This section determines the volume per atom for which ZnSe (rock salt) attains a pressure of -2.7 GPa, to within 0.4 GPa, using PBEsol calculations in VASP. Runs can be carried out only at 15.36, 16.091, 16.823, 17.554, 18.286, 18.301, 18.795, 19.017, 20.026 and 20.124 Å³, so the answer has to be found among these settings.

The initial run is made at 18.795 Å³ and gives -1.6 GPa.

A smaller volume means a higher pressure, as is known from physics. With the current value too high, this fixes the side on which the next setting lies, and 20.124 Å³ was therefore run. Its result was -6.0 GPa.

The last two runs define a straight line that crosses the target at about 19.127 Å³. Of the available settings, 19.017 Å³ is closest, and it yields -2.6 GPa.

This is close enough to the target to end the search, which took three runs in total.